## Finding the biaxial strain in the (0001) plane that gives InAlN2 (P3m1) a chosen mean nearest-neighbour distance

At what biaxial strain in the (0001) plane does the mean nearest-neighbour distance of InAlN2 (P3m1) come to 1.9668 Å, within 0.0008 Å? I answered this with WC calculations in SIESTA 5.4.2. For this part of the report, the only settings that could be modelled were -0.8, 0, +0.8 and +1.6 %.

A first run was made at 0 %, and the result is 1.9616 Å. It is known that stretching a crystal usually moves its atoms apart. As the result up to this point was too low, this pointed towards +1.6 %, which gave 1.9728 Å. A straight line through the last two runs reaches the target at about +0.74 %. The nearest available setting is +0.8 %, which gives 1.9671 Å. As this falls within the tolerance, no further runs were needed.